Finding the share of Se replaced by Te that gives HfSeS (single layer) a target ionisation energy

Using HSEsol in VASP, we looked for the share of Se replaced by Te at which the ionisation energy of HfSeS (single layer) equals 5.98 eV to within 0.04 eV. These calculations start from structures that had already been relaxed with PBEsol. Because runs can only be done at 0, 33.3, 50, 83.3 and 100 %, the question has to be settled at one of these settings.

At 100 %, the first calculation yields 5.58 eV. The first run used the setting at the very end of the range, and its result came out too low. That leaves only the settings on one side of it, so the next run used 83.3 %, which gave 5.70 eV.

A straight line through the last two runs reaches the target at about 44 %. The nearest available setting is 50 %, and it gives 5.95 eV. With that, the result sits within the tolerance of the target, and the search closes after three runs.